## Finding the pressure that gives CdS (wurtzite) a set minimum direct gap

The question is which pressure brings the minimum direct gap of CdS (wurtzite) to 1.158 eV, within 0.008 eV. Each run uses PBE in Quantum ESPRESSO. Available settings for runs: 0, 1, 2, 3 and 4 GPa, and none in between.

The search starts at 0 GPa and gets 1.111 eV. The first run sat at the edge of the settings and fell short. Only one side is left to try. 2 GPa comes next and yields 1.192 eV.

A straight line through the last two runs reaches the target at about 1.2 GPa. The nearest available setting, 1 GPa, gives 1.154 eV. That meets the target of 1.158 eV within tolerance. The search stops here, after three runs.

The runs above, in sequence:

| pressure (GPa) | minimum direct gap (eV) |
|---|---|
| 0 | 1.111 |
| 2 | 1.192 |
| 1 | 1.154 |